This search looks for a crystal with a minimum direct gap of 1.389 eV, within 0.090 eV, among 17 crystals that contain selenium. Each candidate is calculated separately with PBEsol0 as implemented in VASP. Before these calculations, all structures were relaxed with PBEsol.

The mean atomic mass of each candidate is already known and is listed below.

| candidate | structure | mean atomic mass (u) |
|---|---|---|
| LiCoSe2 | R-3m | 56 |
| Cd3HgTe3Se | R3m | 125 |
| InAgSeS | Cc | 83 |
| LaCuSeO | P4/nmm | 74 |
| Rb2Pd3Se4 | Fddd | 90 |
| Si3GeP4SeO | P1 | 38 |
| Mg3HgTe3Se | R3m | 92 |
| RbLiSe | P4/nmm | 57 |
| ZnCdSe2 | P-4m2 | 84 |
| Na2Pd3Se4 | Fddd | 76 |
| AlAgSeS | Cc | 61 |
| ZnCdSeS | R3m | 72 |
| Cs2YAsSe | P-6m2 | 102 |
| Zn5TeSe2S2 | I-4m2 | 68 |
| NaAgSe | P4/nmm | 70 |
| ScAgSeS | Cc | 66 |
| ScInSe3 | P6_3/mmc | 79 |

Earlier results for crystals that contain selenium show that those with a higher mean atomic mass mostly have a smaller minimum direct gap. This guides the choice of candidates.

The first calculation, for RbLiSe, gives 4.103 eV.

This is above the target, so a crystal with a higher mean atomic mass is taken next: Cd3HgTe3Se, with a mean atomic mass of 125 u. It gives 1.330 eV.

The value is within the tolerance of the target, so this is the crystal that was looked for, and two runs were needed.